Crystals that contain magnesium: picking one by its minimum direct gap

Our task is to find, among 14 crystals that contain magnesium, a crystal with a minimum direct gap of 4.159 eV, within 0.100 eV. Each candidate gets its own r2SCAN+D4 calculation in VASP. We take the crystal structures as relaxed beforehand with PBEsol, and compute everything here on top of them. We already know the mean atomic mass of every candidate, so we list it here:

```
candidate	structure	mean atomic mass (u)
Mg2ZnO3	P-3m1	27
MgZnTe2	R3m	86
Mg3Sb2	P-3m1	63
SrMg2N2	P-3m1	33
MgHg2SeS2	P3m1	95
MgZnCd2O4	Amm2	47
MgS	P6_3mc	28
MgO	wurtzite	20
MgZnO2	R-3m	30
MgZn3O4	Amm2	36
Mg2ZnCdO4	P4mm	36
MgCd2TeS2	P3m1	73
MgZn3O4	P3m1	36
Mg3CdSe2S2	Cmm2	51
```

Among crystals that contain magnesium, a higher mean atomic mass mostly goes with a smaller minimum direct gap, judging by earlier results. That guides our choice here. The first candidate is MgZn3O4 (P3m1), which gives 1.664 eV. Since we're below the target, we try MgO, with its lower mean atomic mass of 20 u. It gives 4.118 eV. So this is the crystal we are looking for, and we stop after two runs.